# Finding the pressure that gives YScTi2O6 (P3m1) a chosen lattice parameter a

Here we search for one setting. What pressure brings the lattice parameter a of YScTi2O6 (P3m1) to 3.347 Å? We accept any result within 0.001 Å. The runs use SevenNet with SevenNet-0. Our choice is limited to 0, 1.5, 3, 4.5 and 6 GPa. Any other setting is outside what we can compute.

We start at 1.5 GPa. The result is 3.366 Å. So far the value is too high. Since pressure usually shortens the lattice parameters, the search moves to 3 GPa. That run gives 3.359 Å. A linear estimate from the last two runs puts the target near 5.6 GPa. We take the closest setting we have, 6 GPa. The result is 3.347 Å. This is within the tolerance, and the search ends. In total we made three runs.